The task is to find the biaxial strain in the (001) plane that brings the band gap of SiGeO4 (Cc) to 4.085 eV, within 0.004 eV. Each run is a calculation with revPBE in SIESTA 5.4.2. Calculations are available only at the following settings: -1.6, -0.8, 0, +0.8 and +1.6 %.

The first run, at 0 %, gives 4.064 eV.

This is too low. One run does not show which way to go. A second run is therefore made at +1.6 %. It gives 4.018 eV.

A straight line through the last two runs reaches the target at about -0.73 %. The nearest available setting is -0.8 %. It gives 4.084 eV.

The target of 4.085 eV is thus met. The search required three runs.